## The minimum direct gap of Ge2TeSe (single layer) as a function of biaxial strain in its plane

At what biaxial strain in its plane is the minimum direct gap of Ge2TeSe (single layer) equal to 0.652 eV, within 0.006 eV? We settle this with LDA calculations in CP2K 2026.2. Only the settings 0, +0.5, +1 and +2 % can actually be computed here.

We start at +0.5 % and get 0.570 eV. This lies below the target. To see which way the value moves, we run at 0 % as well and get 0.538 eV. Drawing a straight line through the last two results, we expect the target at about +1.78 %. At +2 %, the nearest setting we can use, the result is 0.651 eV. This is within the tolerance, and no further runs are needed.

All runs so far, listed in the order they were done:

| strain (%) | minimum direct gap (eV) |
|---|---|
| 0.5 | 0.570 |
| 0 | 0.538 |
| 2 | 0.651 |